**Candidates for a target elastic constant C13 among crystals that contain cadmium**

Sought: a crystal, out of 9 crystals that contain cadmium, whose elastic constant C13 is within 1.0 GPa of 31.1 GPa. Method: PET-OMat-S+D3(BJ). Program: UPET. One candidate per run. The volume per atom of each candidate, known from earlier calculations, is listed below.

```
candidate	structure	volume per atom (Å³)
ZnCdHgSe3	P3m1	26.9
Cd4HgS5	R3m	25.3
Sc4CdAs4S	R3m	27.2
ZnCdO2	P3m1	14.3
Cd2SeS	I-42d	26.9
Cd2TeSe	R3m	31.6
MgCdSn2P4	I-4	24.9
MgCd2Te2Se	P3m1	31.9
RbCdP	P4/nmm	26.8
```

Trend for crystals that contain cadmium from earlier results: larger volume per atom, mostly lower elastic constant C13. The search follows this trend. First, Cd2SeS is calculated, giving 48.4 GPa. Since the result exceeds the target, the search turns to Cd2TeSe, whose volume per atom is larger, at 31.6 Å³. Its result is 30.9 GPa. This crystal satisfies the tolerance for the target value 31.1 GPa, which ends the search after two runs.